At which biaxial strain in the (0001) plane does CdGeO3 (R-3c) reach a minimum direct gap of 0.666 eV, within 0.020 eV? This is determined by calculations with PBEsol in CP2K 2026.2. No runs are provided outside the set -2, -1, 0, +1 and +2 %.

Starting value: 0.733 eV at 0 %. Too high. To find the direction, the next run is made at +1 %, giving 0.612 eV. Result: no setting within the tolerance. Neighbouring settings 0 % and +1 % give values on either side of 0.666 eV. The nearer one is +1 %, at 0.612 eV. Interpolating linearly, 0.666 eV would be reached at about +0.6 %.